### A crystal with a chosen effective hole mass among crystals of four elements

We look for a crystal among 13 crystals of four elements with an effective hole mass of 0.981 mₑ. A result within 0.070 mₑ counts. Each candidate is calculated on its own with PBE in VASP. We already have the band gap for each candidate from earlier calculations. Here they are.

| candidate | structure | band gap (eV) |
|---|---|---|
| KCuTe2H2 | Pm | 0.93 |
| Zr2TiSiO8 | I-4m2 | 3.50 |
| ZrHf2SnO8 | I-42m | 3.59 |
| YSc2In2N5 | R-3m | 1.33 |
| Al4GaIn2P7 | Imm2 | 1.38 |
| Li3PSe2S2 | P-42m | 1.90 |
| Cu2Ag2SO | Cmm2 | 0.62 |
| Al5B2As5P2 | R3m | 0.38 |
| BaAl2SnO6 | Imm2 | 0.98 |
| ZnPb2Te2S | P3m1 | 0.93 |
| ZrSiSn2O6 | Amm2 | 2.04 |
| KLiSO | P3m1 | 0.70 |
| Al4SbAsP2 | Amm2 | 0.51 |

The choice was guided by earlier results for crystals of four elements. In that group, those with a larger band gap mostly have a larger effective hole mass.

Our first candidate is Al5B2As5P2, with a calculated effective hole mass of 0.229 mₑ. The result is below the target. The next candidate should have a larger band gap. We choose BaAl2SnO6, at 0.98 eV. It gives 0.934 mₑ. That matches the target of 0.981 mₑ within the tolerance. The search ends with this crystal.